Search among crystals that contain tin for a set maximum zone-centre phonon frequency without LO shift

This memo tracks a search over 10 crystals that contain tin. Target maximum zone-centre phonon frequency without LO shift: 228 cm⁻¹, within 20 cm⁻¹. Runs use PBEsol in the unnamed plane-wave code, one crystal at a time. Earlier calculations give the volume per atom of each candidate:

| candidate | structure | volume per atom (Å³) |
|---|---|---|
| Zr3SnO8 | Immm | 12.61 |
| GeSn3O8 | Pmmm | 11.52 |
| Cu2AuSn | P3m1 | 16.38 |
| SnS | rock salt | 23.64 |
| InCu6Sn | P-6m2 | 13.73 |
| CaCdSn2P4 | I-4 | 26.77 |
| CoAuSn8 | C222 | 23.17 |
| Sr2HfSnO6 | I4/m | 13.35 |
| Si4SnC5 | I-4m2 | 11.32 |
| Cu2AuPd6Sn3 | Pmmm | 15.54 |

Guide for the choice: among crystals that contain tin, a larger volume per atom has mostly come with a lower maximum zone-centre phonon frequency without LO shift in earlier results. Si4SnC5 is calculated first and gives 876 cm⁻¹. Above target. Next candidate: CoAuSn8, whose volume per atom is larger at 23.17 Å³. Result: 197 cm⁻¹. The result is below target. We move to a smaller volume per atom and pick Cu2AuSn (16.38 Å³). Result: 223 cm⁻¹. That matches the target of 228 cm⁻¹. This is the crystal sought.